### Searching crystals that contain gallium for a given mean nearest-neighbour distance

I have 13 crystals that contain gallium to choose from and want one with a mean nearest-neighbour distance of 1.59 Å, within 0.02 Å. The mean nearest-neighbour distance is calculated with GFN1-xTB in tblite, candidate by candidate. As a guide, here is the known mean atomic mass of each candidate.

```
candidate     structure  mean atomic mass (u)
Ga4SbAs2P          P3m1                    73
Al3Ga2InAsP5         Cm                    47
GaB4P5               Cm                    27
MgGa2O4          spinel                    33
AlGa6Sb2As5          Cm                    76
Al2GaIn2P5          R3m                    51
Al2Ga2InAs5       I-4m2                    68
AlGa5As6           Pmm2                    69
Al3GaInP5           R3m                    42
Al3Ga4As6P        I-4m2                    60
AlGa2In2P5           Cm                    55
GaB4N5              R3m                    18
Al6GaBP8          F-43m                    31
```

Within crystals that contain gallium, the earlier data show that a higher mean atomic mass usually means a larger mean nearest-neighbour distance. This guides which crystal I look at next.

The first candidate is MgGa2O4. Its mean nearest-neighbour distance comes out as 2.01 Å.

To bring the value down, I go to a crystal with a lower mean atomic mass: GaB4N5 (18 u). It gives 1.58 Å.

With this crystal I have found the one with 1.59 Å, after two runs in all.